# The band gap of crystals of space group I-4 and a search for a target value

Among 10 crystals of space group I-4, I look for one with a band gap of 6.388 eV, allowing 0.300 eV either way. Each candidate is calculated separately with HSE06@PBE in GPAW 26.7.0. All structures come from an earlier relaxation with PBE.

As a guide, here is the known mean atomic mass of each candidate.

| candidate | mean atomic mass (u) |
|---|---|
| LiPbBO4 | 41.28 |
| LaTaSi2O8 | 42.00 |
| ZnGa2Se4 | 74.39 |
| In5AsP4 | 77.29 |
| GaPO4 | 27.45 |
| Ag2GePbSe4 | 101.43 |
| BaHfSnPbO6 | 73.77 |
| AlPO4 | 20.33 |
| BeSO4 | 17.51 |
| BPO4 | 17.63 |

Earlier results on crystals of space group I-4 link a higher mean atomic mass to a smaller band gap in most cases, and I rely on that when picking candidates.

1. The first candidate is LiPbBO4. Its band gap comes out as 2.674 eV.
2. Too low, so the next candidate should have a lower mean atomic mass. I pick BeSO4, with 17.51 u, which gives 8.907 eV.
3. The linear estimate from the last two results is a mean atomic mass of about 27.12 u. Among the remaining crystals, GaPO4 with 27.45 u is nearest, and its result is 6.545 eV.

This crystal meets the requirement, so no further candidates need to be checked.